The task is to find the biaxial strain in the (11-20) plane at which Zn3HgTe4 (P3m1) has a minimum direct gap of 0.44 eV, to within 0.02 eV, using calculations with r2SCAN in VASP 6.6.1. You are limited to the settings -1.5, 0, +1.5 and +3 %, and no runs can be made at values in between.

As a starting point we take 0 %, and the result is 0.82 eV. That is above the target, but one point is not enough to know in which direction to move. A second run at −1.5 % gives 0.88 eV. The direction was wrong, so we move to the other side, to +3 %. The result is 0.44 eV. This meets the target of 0.44 eV within the tolerance, and the search is complete.